How the share of Cs replaced by Rb can be chosen to give Cs2PtCl6 (Fm-3m) a required volume per atom

The task is to find the share of Cs replaced by Rb at which Cs2PtCl6 (Fm-3m) has a volume per atom of 29.1 Å³, allowing a deviation of 0.2 Å³. To do so, we perform calculations with r2SCAN in the unnamed code. The available settings are limited to 0, 25, 50, 75 and 100 %, and the answer must be sought among these.

Our starting point is 25 %, which gives 30.0 Å³. The value is above the target, but one run alone does not show which way to move. A second run at 75 % yields 28.4 Å³.

If we draw a straight line through the last two runs, it meets the target at roughly 53 %. We therefore take the nearest available setting, 50 %, and obtain 29.2 Å³. Since this value is close enough to the target of 29.1 Å³, the search is complete. It took three runs.